Runs with PBE+D3 in CP2K 2026.2 were used to locate the biaxial strain in the (11-20) plane at which the minimum direct gap of LuAl3O6 (R3) equals 4.81 eV to within 0.01 eV. The crystal structures were relaxed with PBE beforehand, and these calculations use those geometries. We can run the calculations at 0, +0.75, +1.5 and +2.25 % and at no other setting.

A first calculation at +0.75 % returns 4.88 eV. The result lies above the target, so a second point is needed to find the direction. At +1.5 % the value is 4.81 eV. With this result inside the tolerance, the search is complete after two runs.